**Identifying, among crystals that contain bromine, a crystal with the required Debye temperature**

Calculations with Quantum ESPRESSO, using PBEsol, are performed candidate by candidate in order to find which of 13 crystals that contain bromine has a Debye temperature of 161.95 K, within 6.00 K. The mean atomic mass is already known for every candidate and is listed in the following table.

```
candidate,structure,mean atomic mass (u)
RbCdBr3,cubic perovskite,87.52
Rb4BrF3,Pm-3m,59.85
Cs2IBr,P4/mmm,118.16
LiBr,NiAs type,43.42
RbBr,CsCl type,82.69
RbNa3Br4,Pm-3m,59.26
Cs2SnBr3Cl3,Fmm2,81.18
RbAgBr2,P4/mmm,88.29
RbK3Br4,Pm-3m,65.30
KBr,rock salt,59.50
Zn3Br4F2,I4/mmm,61.53
SrCa2AsBr3,P4/mmm,68.92
AgBr,zinc blende,93.89
```

Earlier results for crystals that contain bromine show that those with a higher mean atomic mass mostly have a lower Debye temperature, and this guides the choice of candidate.

For LiBr, the first crystal calculated, the Debye temperature is 265.55 K. As the result exceeds the target, the next candidate should have a higher mean atomic mass. RbBr, with 82.69 u, yields 159.25 K. This is the crystal that was sought, and the search ends after two runs.